The question is which biaxial strain in the (0001) plane brings the in-plane stress of SrBiAsO6 (P312) to 6.15 GPa, within 0.70 GPa. Each run uses r2SCAN in the unnamed code. Runs can be made at -2.4, -1.2, +1.2 and +2.4 % and at no other settings.

A first calculation at −2.4 % yields −7.26 GPa.
The value so far is too low. Since more stretching needs more tensile stress, the next run uses +1.2 %, which gives 3.35 GPa.
The last two runs, joined by a straight line, point to about +2.2 %. +2.4 % is the closest available and gives 6.50 GPa.
That meets the target of 6.15 GPa within tolerance. The search stops here, after three runs.